**Choice of pressure for a target lattice parameter a in Ta2WC3 (C2/m)**

This entry determines, by r2SCAN calculations in the unnamed plane-wave code, the pressure at which Ta2WC3 (C2/m) attains a lattice parameter a of 13.56 Å within 0.01 Å. I can only run calculations at the following settings: 0, 5, 10 and 15 GPa.

Beginning with 0 GPa, I get 13.65 Å. The value so far is too high. Since pressure usually shortens the lattice parameters, I move to 10 GPa, which gives 13.52 Å.

From the last two runs, a straight line points to about 6.9 GPa. At 5 GPa, the nearest available setting, the result is 13.58 Å. The target of 13.56 Å lies between the results for 5 GPa and 10 GPa, which are neighbouring settings, but neither result is within the tolerance. The closest is 5 GPa, with 13.58 Å. A straight line between the two results reaches the target at about 6.7 GPa.